Which of these 10 crystals that contain zinc has an effective electron mass of 0.86 mₑ, within 0.02 mₑ? I calculate the effective electron mass one candidate at a time, with AM05 in SIESTA. The band gap of every candidate is already known from earlier calculations. I list them here.

```
candidate    structure  band gap (eV)
CdZnS2           P-4m2          1.598
ZnPbF4          Cmc2_1          4.638
Zn5TeSe2S2       I-4m2          1.205
ZnBe3SO3            Pm          1.738
MgZnSnO4          Imma          0.858
RbZn2BBr2O3        R32          4.033
Mg2Zn5CdO8          Pm          0.922
MgZn4Se2S3         R3m          1.661
RbZn2BH2O3         R32          4.431
Zn2GeSnO6           R3          1.186
```

Previous results for crystals that contain zinc link band gap and effective electron mass. Those with a larger band gap mostly have a larger effective electron mass, and I choose on that basis. RbZn2BBr2O3 comes first. It gives 0.44 mₑ. That is below the target. Next is ZnPbF4, with a larger band gap of 4.638 eV. Result: 0.87 mₑ. Done: ZnPbF4, with 0.87 mₑ.